At what strain along [001] under uniaxial stress does the uniaxial stress of Pb2SeS (P4/mmm) reach 1.005 GPa, within 0.200 GPa? Calculations with PBE in GPAW answer this question. Only the settings -2, -1, +1 and +2 % can be computed.

We begin at -1 %. The result is -1.247 GPa.

At this stage the value is too low. Because more stretching needs more tensile stress, the search moves to +1 %. The result is 1.079 GPa. The tolerance is satisfied. The search therefore ends.